The target is a mean nearest-neighbour distance of 1.932 Å for RhIrO4 (Cmmm), with a tolerance of 0.002 Å. The setting varied is the pressure. Each run uses r2SCAN in the unnamed code. Calculations are available only at 0, 4, 8, 12 and 16 GPa.

The starting point is 0 GPa. There the value is 1.951 Å.

A result that is too high calls for a change of setting. The change is chosen because pressure usually brings the atoms closer together. 4 GPa is taken next. It yields 1.940 Å.

A linear estimate gives about 6.9 GPa. The run is made at 8 GPa, as close as the settings allow. The result is 1.931 Å.

This is within the tolerance. The search ends here.

For reference, the following table gives every run in the order in which it was made.

| pressure (GPa) | mean nearest-neighbour distance (Å) |
|---|---|
| 0 | 1.951 |
| 4 | 1.940 |
| 8 | 1.931 |